## Searching crystals that contain bromine for a wanted band gap

The task is to find, among 16 crystals that contain bromine, one with a band gap of 5.125 eV within 0.200 eV. Each candidate is calculated in turn with PBE in FLEUR MaX-R8.1. The crystal structures were relaxed beforehand with another method, r2SCAN. The mean atomic mass of each candidate is already known:

```
candidate	structure	mean atomic mass (u)
K2SeBr6	Fm-3m	70.7
CaBr2	fluorite	66.6
SrBr2	rutile	82.5
Li2BrCl	P4/mmm	32.3
ScBr3	ReO3 type	71.2
Zn2BiBr	R-3m	104.9
LiBr	rock salt	43.4
Cs3Mg3Br5Cl4	P-1	67.5
AuBr	rock salt	138.4
CsHgIBr2	P4/mmm	124.0
CsTlBr3	Fm-3m	115.4
CaBr2	rutile	66.6
CsHgBr3	cubic perovskite	114.6
CsPbBr3	Pnma	116.0
AgBr	rock salt	93.9
CsBr	rock salt	106.4
```

To choose the next candidate, use the trend seen earlier for crystals that contain bromine: those with a higher mean atomic mass mostly have a smaller band gap.

Starting with Cs3Mg3Br5Cl4, the result is 4.144 eV. Since the value is too low, the search moves to a lower mean atomic mass. The choice is LiBr (43.4 u), which gives 5.040 eV. The search therefore ends here, after two runs, with the crystal that reaches 5.125 eV.